At which biaxial strain in the (001) plane does the volume per atom of TiFe2Sn (Heusler) reach 13.66 Å³, within 0.02 Å³? Calculations with PBE in VASP answer this. The available settings are limited to -1, -0.5, 0, +0.5 and +1 %.

At 0 % the result is 13.75 Å³. The value so far is too high. Since stretching a crystal usually gives it more volume, the next run uses −0.5 %, which gives 13.66 Å³. That is close enough to the target, so the search stops here.